## Searching crystals of two elements for a given Drude plasma energy

The question is which of 12 crystals of two elements has a Drude plasma energy of 6.897 eV, within 0.100 eV. I calculated the Drude plasma energy with PBEsol in FLEUR, one candidate at a time. Earlier calculations give the following Fermi velocity for the candidates:

```
candidate         mean Fermi velocity (×10⁵ m/s)
ScSe (rock salt)                           6.716
YZn (CsCl type)                            2.866
InTe (rock salt)                          10.223
YRh (CsCl type)                            4.914
MoC (WC type)                              5.666
LuAg (CsCl type)                           6.234
LaH2 (fluorite)                            5.084
CuIr (WC type)                             3.036
ScAg (CsCl type)                           4.414
AlAg (WC type)                             9.929
LaZn (CsCl type)                           4.302
InSe (rock salt)                           8.807
```

The earlier results for crystals of two elements point to a trend: a higher Fermi velocity mostly goes along with a higher Drude plasma energy. That's what guides the choice here.

The first calculation is for MoC. It gives 4.290 eV. The value falls short, so the search moves to a higher Fermi velocity. InTe, with 10.223 ×10⁵ m/s, comes out at 6.892 eV. It's within the tolerance, so this is the one. Total: two runs.